This section follows a search among 15 crystals of two elements for a refractive index of 2.222, within 0.060, in which the candidates are calculated one at a time with PBE in Quantum ESPRESSO. All structures had first been relaxed with PBEsol, and the present calculations were carried out on these relaxed structures.

As a starting point, the following table lists the band gap for each candidate, as known from earlier calculations.

| candidate | structure | band gap (eV) |
|---|---|---|
| CsH | rock salt | 2.27 |
| BN | wurtzite | 5.25 |
| PbBr2 | rutile | 2.49 |
| Si3N4 | P6_3/m | 4.32 |
| TiO2 | rutile | 1.89 |
| La2O3 | P-3m1 | 3.89 |
| GaN | zinc blende | 1.79 |
| AgCl | rock salt | 0.91 |
| BeF2 | P3_121 | 8.52 |
| GaN | NiAs type | 1.29 |
| BaF2 | fluorite | 6.86 |
| CaF2 | fluorite | 7.45 |
| TiO2 | I4_1/amd | 2.15 |
| LiF | rock salt | 9.20 |
| AlP | zinc blende | 1.59 |

Earlier results for crystals of two elements show that those with a larger band gap mostly have a lower refractive index. This guides the choice among the candidates.

For the first candidate, AgCl, the refractive index is found to be 2.297.

To bring the result down, a crystal with a larger band gap is chosen, namely GaN (NiAs type) at 1.29 eV, and it yields 2.952.

That GaN (NiAs type) moves the result away from the target runs against the rule of thumb and indicates that more than the band gap is involved. The search continues from here. As the last result is too high, we move to BN, whose band gap is larger at 5.25 eV, and obtain 2.131.

Taking the last two results as lying on a straight line, one expects the target near a band gap of 4.81 eV. We therefore calculate Si3N4, whose band gap of 4.32 eV is the closest left, and obtain 2.062.

Contrary to the rule of thumb, Si3N4 takes the result further from the target, which shows that the band gap is not the only factor at work. We continue the search all the same. Being too low, this points towards a smaller band gap. The candidate PbBr2, with a band gap of 2.49 eV, gives 2.247.

With this value inside the tolerance, the crystal in question has been found.